The goal is a minimum direct gap of 1.56 eV, within 0.03 eV, among 10 crystals of three elements. Each candidate is calculated in turn, using PBEsol in CP2K. Geometries were relaxed with rev-vdW-DF2 before the runs reported here.

For guidance, the known mean atomic mass of every candidate is listed here.

| candidate | structure | mean atomic mass (u) |
|---|---|---|
| PtSnS4 | P-3m1 | 73.7 |
| WMoO4 | P-6m2 | 57.3 |
| Sn3Se5S | P3m1 | 87.0 |
| ZnSn3O4 | P4mm | 60.7 |
| WMoO6 | Pmc2_1 | 47.0 |
| Sb2TeO2 | R3m | 80.6 |
| W2Te3Se | C2/m | 138.2 |
| WMoTe4 | Pmma | 131.7 |
| Bi2TeO2 | R3m | 115.5 |
| GeSn3O4 | P4mm | 61.6 |

For crystals of three elements, earlier results mostly pair a higher mean atomic mass with a smaller minimum direct gap. Candidates are picked with this in mind. We start with W2Te3Se, which gives 0.94 eV. The value lies below the target. Next is Sn3Se5S, whose mean atomic mass of 87.0 u is lower, and it gives 0.75 eV. Contrary to the rule of thumb, Sn3Se5S moved further from the target. Mean atomic mass alone does not decide the outcome, and we carry on. With the result too low, we turn to WMoO6, which has a lower mean atomic mass (47.0 u). Result: 2.27 eV. A straight line through the last two results puts the target at a mean atomic mass of about 65.7 u. Of the candidates left, GeSn3O4 comes nearest with 61.6 u, and it gives 1.48 eV. The linear estimate from the last two results is a mean atomic mass of about 60.1 u. ZnSn3O4, with 60.7 u, is nearest among those left and gives 1.58 eV. Here the search ends, since this is the crystal that was looked for.